Finding among crystals with the wurtzite structure a crystal with a given minimum direct gap

The target is a minimum direct gap of 1.08 eV, within 0.20 eV, and the candidates are 10 crystals with the wurtzite structure. Calculations with LDA in ABINIT are run for one candidate after another. The crystal structures used here were relaxed beforehand with PBEsol.

Each candidate's mean atomic mass is already known. The table below lists these values.

| candidate | mean atomic mass (u) |
|---|---|
| AlSb | 74.37 |
| SiC | 20.05 |
| BeS | 20.54 |
| BeSe | 43.99 |
| GaN | 41.87 |
| ZnTe | 96.49 |
| MgTe | 75.95 |
| ZnO | 40.69 |
| BeO | 12.51 |
| BeTe | 68.31 |

In earlier results for crystals with the wurtzite structure, the minimum direct gap mostly falls as the mean atomic mass rises, so that a higher mean atomic mass goes with a smaller minimum direct gap. The candidates are chosen accordingly.

The first crystal to be calculated is SiC, and the result is 3.89 eV. The result is above the target. The search therefore moves to a crystal with a higher mean atomic mass, BeTe (68.31 u), which gives 2.79 eV. Because the value is too high, the search turns to MgTe, which has a higher mean atomic mass (75.95 u). The calculation gives 2.26 eV. By a straight line through the two latest results, the target lies near a mean atomic mass of 92.96 u. So next is ZnTe, at 96.49 u: 1.12 eV. The search is complete after four runs, because this crystal matches the target within the tolerance.